Finding the crystal among crystals of space group I-4m2 with the wanted effective electron mass

The aim here is to find, among 9 crystals of space group I-4m2, one with an effective electron mass of 0.23 mₑ to within 0.01 mₑ. Each candidate gets its own r2SCAN+rVV10 calculation in VASP, one after the other. For the geometry, we relied on structures relaxed earlier with r2SCAN.

For each candidate, the minimum direct gap is known from calculations done before. The values are:

```
candidate   minimum direct gap (eV)
YScIn2N4                      1.686
Al2In2BN5                     1.394
Al2GaIn2N5                    1.337
ScAlIn2N4                     1.657
ScTaSiGeO8                    4.588
ScAl2In2N5                    1.527
YAl2In2N5                     1.352
MgHg2Te3                      0.452
Cd5TeSe2S2                    0.873
```

We lean on earlier results for crystals of space group I-4m2, in which a larger minimum direct gap mostly goes together with a larger effective electron mass. The first candidate is Al2In2BN5, and it gives 0.21 mₑ. That is too low, so we moved to a crystal with a larger minimum direct gap: ScAl2In2N5, at 1.527 eV. It gives 0.23 mₑ. With that, we have found the crystal we wanted, and no further candidates need checking.